# Finding the right thickness of a hydrogen-capped film with (110) faces for the minimum direct gap of Si (diamond)

We looked for the thickness of a hydrogen-capped film with (110) faces that brings the minimum direct gap of Si (diamond) to 1.052 eV, with a tolerance of 0.060 eV, using rev-vdW-DF2 in VASP. Before these calculations, the crystal structures had been relaxed with PBEsol. The runs were limited to 3.8, 5.8, 7.7 and 9.6 Å, so no other settings were available to us.

The run at 7.7 Å comes out at 1.226 eV.

This is too high, and one run cannot tell us which way to go, so we tried 5.8 Å next. It gives 1.517 eV.

That step made things worse, so we turned around and ran 9.6 Å, which gives 1.063 eV.

This meets the target of 1.052 eV within the tolerance, which ends the search.

All of the runs described so far are summarised in the table below, in the order in which they were made.

```
thickness (Å)  minimum direct gap (eV)
7.7                              1.226
5.8                              1.517
9.6                              1.063
```